TiRuO3 (R3c): the pressure required for a specified effective electron mass

The aim was to find the pressure at which the effective electron mass of TiRuO3 (R3c) reached 1.295 mₑ within 0.007 mₑ. This was determined from r2SCAN calculations in VASP. The grid of settings comprised 0, 2.5, 5 and 7.5 GPa only.

The search began at 0 GPa, where the value was 1.439 mₑ. Since the result from the extreme setting used first was too high, all remaining candidates lay on one side of it. The run with 5 GPa followed and yielded 1.337 mₑ. From the last two points, a linear estimate put the target at roughly 7.1 GPa. The closest setting, 7.5 GPa, was used next and gave 1.290 mₑ. This lay close enough to the target of 1.295 mₑ, and the search stopped after three runs.

The following table summarizes every run carried out for this section, in chronological order.

```
pressure (GPa)  electron mass (mₑ)
0                            1.439
5                            1.337
7.5                          1.290
```